Below, 8 crystals that contain palladium are examined one at a time until one has a volume per atom within 0.20 Å³ of 14.32 Å³. Each volume per atom is calculated with PBEsol in Quantum ESPRESSO.

The following table lists the known mean atomic mass of each candidate.

| candidate | mean atomic mass (u) |
|---|---|
| CdPdF6 (R-3) | 41.60 |
| CoPdRu2Si8 (R3m) | 49.35 |
| NiPd2PtSi3Ge (Pm) | 77.94 |
| KPdF3 (cubic perovskite) | 40.50 |
| Li2PdO2 (Immm) | 30.46 |
| CuPd5As2P2 (Fmm2) | 80.74 |
| Ag2PdBr4 (P4/mmm) | 91.68 |
| FeCoNiPd (Pmmm) | 69.97 |

Earlier results for crystals that contain palladium show that those with a higher mean atomic mass mostly have a larger volume per atom. This guides the choice of the next candidate.

The first candidate is FeCoNiPd, whose volume per atom comes out at 11.81 Å³. The value lies below the target. The next candidate, CuPd5As2P2, has a higher mean atomic mass of 80.74 u and yields 17.44 Å³. The last two results, joined by a straight line, suggest a mean atomic mass of about 74.77 u. Among those left, NiPd2PtSi3Ge (77.94 u) is closest. The result is 14.29 Å³. This is the crystal we were looking for, and the search ends here.